Crystals that contain niobium: selection by minimum direct gap

This report covers a search among 8 crystals that contain niobium for a minimum direct gap of 2.529 eV within 0.040 eV. Each candidate is calculated separately with MS2 in GPAW. All structures were first relaxed with PBEsol and then used as input.

Candidates and their known mean atomic masses:

| candidate | structure | mean atomic mass (u) |
|---|---|---|
| NbCu3Te4 | P-43m | 99.24 |
| YNbO4 | P-4m2 | 40.97 |
| LaNbO4 | P-4m2 | 49.30 |
| NbCu3Se4 | P-43m | 74.93 |
| TaNbO5 | Pmm2 | 50.55 |
| ScNbO4 | P-4m2 | 33.64 |
| TaNbN2 | Imm2 | 75.47 |
| TaNbCu6Se8 | P-42m | 80.43 |

For crystals that contain niobium, earlier results link a higher mean atomic mass to a mostly smaller minimum direct gap. The next candidate is chosen on that basis.

LaNbO4 is calculated first and gives 2.338 eV.

The result is too low. YNbO4, with a lower mean atomic mass (40.97 u), follows and gives 2.441 eV.

Fitting a straight line to the last two results gives a mean atomic mass near 33.85 u. ScNbO4, with 33.64 u, is closest among those left and returns 2.509 eV.

The search ends here with this crystal. Total: three runs.